## Finding the biaxial strain in the (110) plane at which AlPt3 (Cu3Au type) reaches a given volume per atom

For AlPt3 (Cu3Au type), a volume per atom of 14.874 Å³ is wanted, with a tolerance of 0.030 Å³. The biaxial strain in the (110) plane is changed from run to run, and the volume per atom is calculated each time with HSE06 in VASP 6.6.1. It should be kept in mind that runs are possible at -1.6, -0.8, 0, +0.8 and +1.6 % and at no other settings.

First, the calculation is run at 0 %, giving 14.598 Å³.
A value that is too low has been obtained. As stretching a crystal usually gives it more volume, the next run is made at +1.6 %. This run yields 14.883 Å³.
The required accuracy has been reached, and the search is finished with two runs.
For exactly 14.874 Å³, a setting of about +1.549 % would be needed, if the runs are interpolated.